**A search over crystals of three elements for a chosen effective hole mass**

In this exercise we look among 15 crystals of three elements for one with an effective hole mass of 1.47 mₑ, within 0.06 mₑ. The effective hole mass is calculated for one candidate at a time with PBEsol in Quantum ESPRESSO. Earlier calculations already give the band gap for each candidate, as listed in the following table.

| candidate | structure | band gap (eV) |
|---|---|---|
| GaInO3 | P6_3/mmc | 1.52 |
| BaSr3S4 | Pm-3m | 2.12 |
| ScAl3O6 | P-3m1 | 4.18 |
| Sr6GaP5 | P6_3/mcm | 0.73 |
| MgGeP2 | I-42d | 1.29 |
| Li7VO6 | R3 | 1.89 |
| Zn5Cd2Te7 | R3m | 0.82 |
| Y5InN6 | C2/m | 0.56 |
| TiSi2O6 | C2 | 4.34 |
| TlTcO4 | I4_1/a | 2.14 |
| Ca4P2O | I4/mmm | 1.15 |
| LiAuO | Cmme | 1.13 |
| Ba3Y2O6 | I4/mmm | 2.62 |
| CdTiO3 | I4/mcm | 1.77 |
| BeCdF4 | Cmmm | 3.69 |

Earlier results for crystals of three elements show that those with a larger band gap mostly have a larger effective hole mass, and we use this to guide the choice of candidates.

We start with LiAuO, whose effective hole mass comes out as 0.38 mₑ. That falls short of the target, so we move to Ba3Y2O6, which has a larger band gap of 2.62 eV. The calculation gives 1.45 mₑ. This matches the target of 1.47 mₑ, so the search stops after two runs.